We want the share of Rb replaced by Ag at which RbCl (rock salt) has a transverse speed of sound of 1.15 km/s, to within 0.03 km/s, and we find it with PET-OMAD-S calculations in UPET. Runs are possible at 0, 25, 75 and 100 %, and at no other settings.

The search opens at 75 %, with a result of 1.44 km/s. That lies above the target. To see which way to go, a second run is made at 25 %, and it gives 1.67 km/s. The last step made things worse, so the search turns back to 100 % on the other side. There the result is 1.16 km/s. So 100 % is the answer, giving 1.16 km/s against a target of 1.15 km/s. It took three runs in all.